## Strain along [100] under uniaxial stress needed for a given minimum direct gap in MgSiO3 (Cmcm)

Target: a minimum direct gap of 5.80 eV ± 0.02 eV for MgSiO3 (Cmcm). Setting varied: strain along [100] under uniaxial stress. Method: r2SCAN+D3(BJ), run in VASP. Only the settings -1.2, 0, +1.2 and +2.4 % are available for runs.

A first run at +1.2 % yields 5.98 eV. The value is above the target, but one run cannot show the direction. At 0 % the result is 6.17 eV. A linear estimate from the last two runs gives about +2.3 %. The next run uses the nearest setting, +2.4 %, and gives 5.79 eV. That is within the tolerance. The search stops here, after three runs.

Summary of all runs, in chronological order:

| strain (%) | minimum direct gap (eV) |
|---|---|
| 1.2 | 5.98 |
| 0 | 6.17 |
| 2.4 | 5.79 |